Choosing the share of In replaced by Al for a target band gap in In2SbP (Cm)

We want to know at what share of In replaced by Al the band gap of In2SbP (Cm) comes to 0.44 eV, give or take 0.04 eV. To find out, we run PBE in VASP. Calculations are limited to this set: 0, 50, 75 and 100 %.

At 100 %, our first calculation gives 0.83 eV. The first run used the setting at one end of the range, and its result was already too high. That leaves only the settings on one side, so the next run uses 50 %, which gives 0.41 eV. That is close enough to 0.44 eV, and the search ends after two runs.